We now ask which of 10 crystals of space group R3 has a minimum direct gap of 1.25 eV, within 0.20 eV. The minimum direct gap is calculated with HSE06 in VASP, one candidate at a time. The crystal structures used here had been relaxed beforehand with PBEsol. Each candidate comes with a known mean atomic mass, listed here.

```
candidate	mean atomic mass (u)
Y2ScAlO6	35
Mg2Ge2N3Cl3	34
Cd2GePbO6	60
Al3InO6	29
BaHfFe2O6	52
ScGaIn2O6	44
Si3Pb3N8	58
Li2VBiO6	37
BaTiFe2O6	39
BaZrFe2O6	44
```

The choice is guided by what earlier results show for crystals of space group R3. Within this group, a higher mean atomic mass mostly comes with a smaller minimum direct gap. The calculation for BaZrFe2O6 comes first and gives 3.53 eV. The result is above the target. We therefore choose a candidate with a higher mean atomic mass, namely Si3Pb3N8 at 58 u, and obtain 1.46 eV. The last two results give a linear estimate. The target should lie at a mean atomic mass of about 59 u. Among those left, Cd2GePbO6 is closest at 60 u. It yields 1.33 eV. With this, the target of 1.25 eV is met, and the search among the crystals ends.